Here the target is a volume per atom of 15.124 Å³ for Zr2Fe3Ge (P6_3/mmc), within 0.010 Å³, and the quantity we vary is the strain along [0001] under uniaxial stress. Calculations are done with PBE in Quantum ESPRESSO 7.5. Keep in mind that calculations are available only at 0, +1, +2 and +3 %, so the answer has to be one of these settings.

The calculation at 0 % comes out at 14.859 Å³. So far the result is too low. Recall that stretching a crystal usually gives it more volume. Following that, we try +2 % next and obtain 15.034 Å³. Drawing a straight line through the last two results, we expect the target at about +3.0 %. The nearest setting we can use is +3 %, and it gives 15.124 Å³. This meets the target of 15.124 Å³ within the tolerance, so no further runs are needed.